Using PBEsol in VASP 6.6.1, we search for the share of Ge replaced by Si that gives Co3NiGe2 (Pm) a lattice parameter c of 7.04 Å, within 0.01 Å. At settings other than 0, 25, 50, 75 and 100 %, no runs could be done.

We start at 100 %, which gives 6.99 Å. With the first run at the limit of the range and its value too low, only the settings on the far side were left to try. 50 % came next and gave 7.09 Å. A linear estimate from the last two runs puts the target at about 75 %, so the next run is at 75 %, the nearest setting available. It gives 7.04 Å. This is within the tolerance, so the search ended after three runs.